Screening crystals of space group Cm by mean nearest-neighbour distance

The task is to find, among 8 crystals of space group Cm, one with a mean nearest-neighbour distance of 2.67 Å, to within 0.02 Å. Each candidate needs its own SevenNet-l3i5 calculation in SevenNet.

The table below lists the mean atomic mass of every candidate, which is already known.

```json
[
  {"candidate": "Sc2AlGaIn2N6", "mean atomic mass (u)": 41.7},
  {"candidate": "In8AsN7", "mean atomic mass (u)": 68.2},
  {"candidate": "Al2In4As3N3", "mean atomic mass (u)": 65.0},
  {"candidate": "Cd2Hg3Te3Se2", "mean atomic mass (u)": 136.7},
  {"candidate": "AlGaIn2S5O", "mean atomic mass (u)": 50.3},
  {"candidate": "AlGa2In2As3P2", "mean atomic mass (u)": 68.3},
  {"candidate": "CuAgGeTe3", "mean atomic mass (u)": 104.5},
  {"candidate": "LuZrAuPt3", "mean atomic mass (u)": 174.7}
]
```

For crystals of space group Cm, previous calculations show that mean atomic mass and mean nearest-neighbour distance mostly rise together. A higher mean atomic mass thus points to a larger mean nearest-neighbour distance, and we choose accordingly.

LuZrAuPt3 comes first, with a mean nearest-neighbour distance of 2.85 Å.

To bring the value down, you take Cd2Hg3Te3Se2, with a lower mean atomic mass (136.7 u), and obtain 2.76 Å.

A straight line through the two latest results reaches the target at a mean atomic mass of about 98.7 u. The best match left is CuAgGeTe3 (104.5 u), and it yields 2.63 Å.

The search ends here without a match. The results so far and the rule that guides the search place the mean atomic mass of the wanted crystal between 104.5 u and 136.7 u, but none of the untried candidates lies in that range. The closest result is that of CuAgGeTe3, at 2.63 Å.